Which of 8 crystals of space group R-3m has a maximum atomic spin moment of 1.095 μB, within 0.060 μB? The maximum atomic spin moment is calculated for one candidate at a time with LDA in VASP 6.6.1.

From earlier calculations, the mean nearest-neighbour distance of every candidate is already known, as listed below.

```
candidate,mean nearest-neighbour distance (Å)
NaGdS2,2.757
MnFe3,2.360
Mn2Co4GeSb,2.407
NbCrN2,2.069
FeW3,2.654
Li2FeNi3O8,1.873
Mn2Co4SnSb,2.521
Mn2Co4SiSb,2.349
```

Earlier results for crystals of space group R-3m show that those with a larger mean nearest-neighbour distance mostly also have a larger maximum atomic spin moment. This guides the choice of candidates. The first candidate is MnFe3, with a maximum atomic spin moment of 1.811 μB. The next candidate, Mn2Co4SiSb, has a smaller mean nearest-neighbour distance (2.349 Å), as the last result was too high. It gives 2.882 μB. For Mn2Co4SiSb, the value moved the wrong way despite the mean nearest-neighbour distance, which shows that the mean nearest-neighbour distance does not decide everything. The search continues from here. Since the result is too high, the next candidate has a smaller mean nearest-neighbour distance. NbCrN2, with 2.069 Å, gives 1.701 μB. The last two results, joined by a straight line, point to a mean nearest-neighbour distance of about 1.925 Å. Taking Li2FeNi3O8 (1.873 Å), the closest remaining, gives 1.122 μB. That is close enough to 1.095 μB, so the search stops after four runs.